The band gap as a search criterion across crystals that contain nitrogen

Target: a band gap of 3.4 eV, within 0.1 eV. Candidates: 10 crystals that contain nitrogen. Method: rev-vdW-DF2 in CP2K, one candidate per run. The structures come from an earlier relaxation with PBEsol.

Below, each candidate appears with its known mean atomic mass.

\begin{tabular}{lrr}
\hline
candidate & structure & mean atomic mass (u) \\
\hline
Sc2AlIn2N5 & R3m & 41.66 \\
ScAlGa2N4 & Cmmm & 33.43 \\
Sc2AlGa2N5 & R3m & 32.64 \\
Y2Sc2InN5 & R3m & 45.26 \\
VWN2 & Imm2 & 65.70 \\
Hf2TiN3 & P-3m1 & 74.48 \\
AlN & zinc blende & 20.49 \\
YScGa2N4 & R-3m & 41.17 \\
Mo2N & I4\_1/amd & 68.64 \\
TaNbN2 & P-6m2 & 75.47 \\
\hline
\end{tabular}

Among crystals that contain nitrogen, those with a higher mean atomic mass mostly have a smaller band gap, according to earlier results. The search uses this trend.

First, Y2Sc2InN5: the band gap is 0.6 eV.

Since this is too low, a crystal with a lower mean atomic mass is taken next: Sc2AlGa2N5, with a mean atomic mass of 32.64 u, which gives 0.7 eV.

Since the value is too low, we try AlN. Its mean atomic mass of 20.49 u is lower. The result is 3.4 eV.

The tolerance is met. The search is complete after three runs.